Search for a target mean nearest-neighbour distance among crystals of space group R3c that contain oxygen

Using PET-OMat-S+D3(BJ) in UPET 0.3.1, the mean nearest-neighbour distance is calculated for candidates from a set of 10 crystals of space group R3c that contain oxygen, one after another, until one reaches 2.055 Å within 0.004 Å.

Before the search, the mean atomic mass of all candidates is known. The values are given below.

```
candidate  mean atomic mass (u)
TiVO3                        29
ScGaO3                       33
NaNbO3                       33
LiTaO3                       47
GaInO3                       47
ZnGeO3                       37
BiFeO3                       63
AgNbO3                       50
LiNbO3                       30
AlGaO3                       29
```

In earlier results for crystals of space group R3c that contain oxygen, those with a higher mean atomic mass mostly had a larger mean nearest-neighbour distance. The search relies on this trend when choosing candidates.

The first candidate is ZnGeO3, whose mean nearest-neighbour distance comes out as 1.909 Å. The result lies below the target, so the search turns to BiFeO3, whose mean atomic mass of 63 u is higher. Its calculated value is 2.057 Å. Since this result is within the tolerance of the target value, the search among the candidates is complete.